For Li2WSnO6 (P4/m), the pressure is sought at which the mean nearest-neighbour distance comes to 1.9969 Å (within 0.0020 Å). The runs use PBEsol in Quantum ESPRESSO 7.5. Only the settings 0, 2.5, 5 and 10 GPa are available for runs.

Starting at 0 GPa, the result is 2.0055 Å. The result so far is too high. As pressure usually brings the atoms closer together, the search moves to 2.5 GPa, which yields 1.9971 Å. That is within the tolerance. The search stops here, after two runs.